Among 10 crystals of space group R-3m, we look for a mean nearest-neighbour distance of 2.23 Å, give or take 0.03 Å. The candidates are calculated one after another using LDA in CP2K 2026.2. The candidates and their mean atomic mass, which is known in advance, are as follows.

| candidate | mean atomic mass (u) |
|---|---|
| Sc2Al2GaN5 | 28 |
| CdSnF4 | 51 |
| Sc2GeTe4 | 96 |
| CdHg4Te4Se | 150 |
| NaScO2 | 25 |
| GaAlSb2 | 85 |
| Sc4GaN5 | 32 |
| Sc4InN5 | 36 |
| Sc4AlN5 | 28 |
| Ti2AsC | 46 |

Earlier results give us a hint for crystals of space group R-3m. Those whose mean atomic mass is higher mostly have a mean nearest-neighbour distance that is larger, so we pick candidates with that in mind. For Sc2GeTe4, the first candidate, we obtain 2.78 Å. Too high. We move to Sc2Al2GaN5, whose mean atomic mass is lower at 28 u, and get 2.10 Å. Since the result is below the target, we pick a crystal with a higher mean atomic mass, namely Ti2AsC (46 u). It gives 2.25 Å. That matches the target of 2.23 Å, so this is the crystal we were looking for, found after three runs.